The question is which biaxial strain in the (001) plane gives MnPS3 (C2/m) a volume per atom of 19.204 Å³, to within 0.090 Å³. I answered it with rev-vdW-DF2 calculations in VASP 6.6.1. Runs are only available at -3, -1.5, 0, +1.5 and +3 %.

First run at 0 %, result 19.928 Å³. So far the result is too high. Because stretching a crystal usually gives it more volume, the setting moves to -1.5 %, which gives 19.454 Å³.

Not far enough yet. Going further, to -3 %, gives 18.991 Å³. The target of 19.204 Å³ lies between the results for -3 % and -1.5 %, which are adjacent settings, yet neither is within the tolerance. -3 % comes closest at 18.991 Å³. Linear interpolation puts the crossing near -2.3 %.

Full list of runs, in the order in which they were done:

```
strain (%),volume per atom (Å³)
0,19.928
-1.5,19.454
-3,18.991
```